We look for the biaxial strain in the (0001) plane that gives In2SeS (P-6m2) a minimum direct gap of 0.800 eV, within 0.030 eV, using r2SCAN+D3(BJ) calculations in GPAW 26.7.0. You may choose from -1, 0, +1 and +2 %, and no other settings are possible.

A first calculation at 0 % yields 0.996 eV. With the result above the target and only one run done, the direction is unclear. A run at +2 % gives 0.628 eV. A straight line through the last two runs reaches the target at about +1.1 %. The nearest available setting is +1 %, which gives 0.811 eV. The target of 0.800 eV is now met within the tolerance, and the search is complete.